Aim: a crystal among 14 crystals that contain selenium with a minimum direct gap of 1.32 eV, within 0.10 eV. Method: HISS in the unnamed code, one candidate at a time. The geometries had been relaxed with r2SCAN before I ran these calculations.

For every candidate I already have the mean atomic mass:

<table>
<tr><th>candidate</th><th>mean atomic mass (u)</th></tr>
<tr><td>GaAuSiSe4 (I-4)</td><td>87.2</td></tr>
<tr><td>Zn2CdHgSe4 (R3m)</td><td>95.0</td></tr>
<tr><td>Cu2HgSnSe4 (I-42m)</td><td>95.3</td></tr>
<tr><td>Zn4Te3Se (P-4m2)</td><td>90.4</td></tr>
<tr><td>LiTa2AgSe6 (R3)</td><td>95.1</td></tr>
<tr><td>BaNa2SiSe4 (I-42m)</td><td>65.9</td></tr>
<tr><td>Al2CuPSe2 (I-4m2)</td><td>51.1</td></tr>
<tr><td>FeAsSe (P2_1/c)</td><td>69.9</td></tr>
<tr><td>GaAuSe2 (I-42d)</td><td>106.2</td></tr>
<tr><td>LiGaSiSe4 (I-4)</td><td>60.1</td></tr>
<tr><td>GaAgSe2 (I-42d)</td><td>83.9</td></tr>
<tr><td>Y2CuPSe2 (I-4m2)</td><td>71.7</td></tr>
<tr><td>Ga2CuPSe2 (I-4m2)</td><td>65.3</td></tr>
<tr><td>Zn3Te2Se (Imm2)</td><td>88.4</td></tr>
</table>

Guide for the search: among crystals that contain selenium, earlier results show that a higher mean atomic mass mostly comes with a smaller minimum direct gap. For the first candidate, Y2CuPSe2, the result is 2.49 eV. With the result above the target, I go to a higher mean atomic mass and calculate Zn4Te3Se (90.4 u). It gives 2.46 eV. Too high. The next candidate has a higher mean atomic mass: GaAuSe2 (106.2 u). The result is 0.59 eV. I estimate with a straight line through the last two results that the target lies at a mean atomic mass of about 100.0 u. The nearest remaining candidate, Cu2HgSnSe4 (95.3 u), gives 0.66 eV. Since the result falls short of the target, I choose Zn2CdHgSe4, with a lower mean atomic mass of 95.0 u. It yields 1.36 eV. This crystal is the one I was looking for, so the search ends here.